Calculations (PET-OMat-S, UPET) are used to find at which pressure the density of Li2AlCuAs2 (R3m) equals 4.254 g/cm³, to within 0.030 g/cm³. The available settings are limited to 0, 2.5, 5 and 10 GPa.

At 10 GPa, 4.670 g/cm³ is obtained. Because pressure raises the density, and the value obtained so far is too high, the search was moved to 5 GPa. This run gave 4.418 g/cm³. By a straight line through the two latest results, the target lies at about 1.7 GPa. The run at 2.5 GPa, nearest to it, gives 4.265 g/cm³. This falls within the tolerance, so no further settings were tried.

A record of all runs, in chronological order, is given below.

| pressure (GPa) | density (g/cm³) |
|---|---|
| 10 | 4.670 |
| 5 | 4.418 |
| 2.5 | 4.265 |